# Search over strain along [111] under uniaxial stress for a target volume per atom of MgInAg2 (Heusler)

Calculations with PBE+D3 in CP2K 2026.2 are used to find the strain along [111] under uniaxial stress at which the volume per atom of MgInAg2 (Heusler) comes to 19.037 Å³, within 0.030 Å³. The runs are limited to -4.5, -3, -1.5 and 0 %, and no other settings can be calculated.

A first run was made at 0 %, giving 19.384 Å³. It is known that stretching a crystal usually gives it more volume. As the current value is too high, -1.5 % is chosen for the next run, and a value of 19.210 Å³ is obtained. Drawing a straight line through the last two results gives about -3.0 % for the target. At -3 %, the nearest setting available, 19.029 Å³ was found. The result lies within the tolerance of the target, and no further runs are made. In total, three runs were required.